This search looks for a crystal with a transverse speed of sound of 3.56 km/s, within 0.07 km/s, among 8 crystals of space group I-4m2. Each candidate is calculated separately with PBEsol as implemented in GPAW. Values of volume per atom for the candidates, as obtained in earlier calculations, are collected below.

```
candidate  volume per atom (Å³)
BeCd2Se3                   23.9
Ga3SbAs2                   24.8
AlIn2Sb3                   32.4
Si5Sn                      22.2
AlIn2As3                   26.2
AlIn2P3                    23.6
YTaSi2O8                   11.0
AlIn2AsP2                  24.4
```

Among crystals of space group I-4m2, a larger volume per atom has in earlier results mostly gone with a lower transverse speed of sound, and the choice is made accordingly. The first candidate is Ga3SbAs2, with a calculated transverse speed of sound of 2.57 km/s. The result is too low. The next candidate therefore has a smaller volume per atom: Si5Sn, at 22.2 Å³, which gives 3.94 km/s. Joining the two latest results by a straight line gives a volume per atom of roughly 22.9 Å³ for the target. Among those left, AlIn2P3, with 23.6 Å³, lies nearest. Its result is 2.97 km/s. The search concludes with no crystal identified. By the guiding rule and the values obtained in three runs, the volume per atom of the wanted crystal should lie between 22.2 Å³ and 23.6 Å³. Among the candidates not yet tried, none has a volume per atom in that range. Of the results, Si5Sn came closest, at 3.94 km/s.